The task was to find a crystal with a maximum zone-centre phonon frequency without LO shift of 860.88 cm⁻¹, within 6.00 cm⁻¹, among 8 crystals of space group I4/mcm. Calculations used rigid-ion Morse in LAMMPS 22 Jul 2025, one crystal after another.

Earlier calculations gave the volume per atom of each candidate. The table lists them.

```
candidate  volume per atom (Å³)
MgTiO3                    10.60
CaTiO3                    11.28
MgGeO3                     9.77
ZrZnO3                    12.89
SrSnO3                    13.38
Sr3TiO5                   15.71
CaZrO3                    13.35
ZnSnO3                    11.96
```

For crystals of space group I4/mcm, earlier data linked volume per atom and maximum zone-centre phonon frequency without LO shift. A larger volume per atom mostly came with a lower maximum zone-centre phonon frequency without LO shift. That guided which candidate we tried.

We started with ZrZnO3. It gave 1034.13 cm⁻¹. That was too high. So a crystal with a larger volume per atom came next: SrSnO3, with 13.38 Å³. It gave 859.95 cm⁻¹. That was within the tolerance, so this crystal was the one sought. No more crystals were tried.